For W6MoN7 (P-6m2), the biaxial strain in the (11-20) plane was sought at which the density equalled 14.70 g/cm³ to within 0.03 g/cm³. The density was calculated with PBEsol using the unnamed plane-wave code. No settings other than 0, +1, +2 and +3 % could be used for the runs.

The search began at 0 %, where the result was 15.32 g/cm³. The current value was too high, and because stretching a crystal usually lowers its density, the search turned to the side this implied. At +1 % the result was 15.12 g/cm³.

Drawing a straight line through the two most recent results gave an estimate of about +3.1 %. At +3 %, the nearest setting available, the value was 14.70 g/cm³. This met the target of 14.70 g/cm³ within the tolerance, and no further runs were made.